## Pressure as a control on the Fermi velocity of RuMoN2 (R-3m)

The task was to find the pressure that brought the Fermi velocity of RuMoN2 (R-3m) to 4.74 ×10⁵ m/s, within 0.01 ×10⁵ m/s. Calculations were done with PBEsol in VASP 6.6.1. Runs were possible only at 0, 2, 4, 6 and 8 GPa.

Starting at 4 GPa, we obtained 4.81 ×10⁵ m/s.
Too high, with no direction known from one run: the next run was at 6 GPa and gave 4.85 ×10⁵ m/s.
A straight line through the last two runs reached the target at about 0.5 GPa. The nearest available setting was 0 GPa, which gave 4.75 ×10⁵ m/s.
It was within the tolerance, so the search stopped there.